Finding a specified Young's modulus among crystals of space group I4/mmm that contain oxygen

Which of 13 crystals of space group I4/mmm that contain oxygen has a Young's modulus of 86.4 GPa, within 6.0 GPa? We answer this by calculating one candidate at a time with SevenNet-0 in SevenNet. The following table gives, for each candidate, the volume per atom as found in earlier calculations.

| candidate | volume per atom (Å³) |
|---|---|
| Sr4Hf3O10 | 14.737 |
| Mg6HgO7 | 10.717 |
| Ba4CdO5 | 20.587 |
| Mg6CdO7 | 10.420 |
| KLaZrSnO6 | 14.192 |
| Ba3Ru2O7 | 14.971 |
| Sr4As2O | 28.020 |
| Ba4CaO5 | 20.680 |
| Mg5Cu2O7 | 9.636 |
| Hf2TiC2O | 11.594 |
| Ca2Eu2As2O | 24.043 |
| Ce2AsO2 | 18.844 |
| Ba4SrO5 | 21.252 |

Previous results for crystals of space group I4/mmm that contain oxygen suggest a rule we can use here: a larger volume per atom mostly comes with a lower Young's modulus. We pick candidates accordingly.

We start with Ba3Ru2O7 and obtain a Young's modulus of 102.8 GPa. That is too high, so a crystal with a larger volume per atom is next: Ce2AsO2, with a volume per atom of 18.844 Å³. It gives 82.8 GPa. The search is complete: this is the crystal we were after, found after two runs.